Which of 11 films that contain tellurium has an ionisation energy of 5.132 eV, within 0.040 eV? Calculations with HSE06 in the unnamed code are run for one candidate at a time.

For each candidate, earlier calculations provide the band gap. They are summarised below.

| candidate | crystal structure | film | band gap (eV) |
|---|---|---|---|
| In2CuAgTe2Se2(100) | C2 | 12.2 Å | 1.33 |
| Mg2Zn3TeSe4(11-20) | R3m | 6.2 Å | 3.05 |
| Mg2Cd3Te3Se2(010) | Cm | 8.9 Å | 2.65 |
| In2GeTe(110) | I-42d | 4.5 Å | 1.78 |
| AuSbTe(110) | C2/c | 8.4 Å | 0.97 |
| Mg2CdHgTe4(11-20) | P3m1 | 11.4 Å | 2.13 |
| Sn2Te5(100) | C2/m | 5.8 Å | 1.57 |
| Zn4CdTeSe4(11-20) | R3m | 6.1 Å | 2.63 |
| Ag2SiTe3(010) | Cmc2_1 | 3.8 Å | 2.04 |
| ZnBeTe2(110) | I-42d | 6.2 Å | 2.25 |
| Zn4CdTe4Se(100) | Imm2 | 8.6 Å | 2.56 |

Earlier results for films that contain tellurium show that a larger band gap mostly goes with a higher ionisation energy. This trend guides the choice of candidates.

1. Ag2SiTe3(010) is calculated first. The result is 5.652 eV.
2. This result is too high. A crystal with a smaller band gap is taken next. This is In2CuAgTe2Se2(100), with a band gap of 1.33 eV, and it gives 5.489 eV.
3. Too high a value calls for a smaller band gap. The candidate AuSbTe(110), with 0.97 eV, is calculated next and gives 5.124 eV.

This is the crystal that was looked for. No further candidate needs to be examined.